We want to find the strain along [010] under uniaxial stress at which IrMo (Pmma) has a mean nearest-neighbour distance of 2.7067 Å, within 0.0007 Å. The runs are done with r2SCAN, using VASP. We should keep in mind that runs can only be made at the following settings: -2, -1, 0, +1 and +2 %.

Starting at 0 %, we find 2.7168 Å.

The value so far is too high. Since stretching a crystal usually moves its atoms apart, the next setting should lie on the side this indicates, and so we take -1 %, which gives 2.7148 Å.

The last step went the right way but not far enough, so we go on to -2 %. This gives 2.7064 Å.

The result is close enough to the target of 2.7067 Å, and no further runs are needed.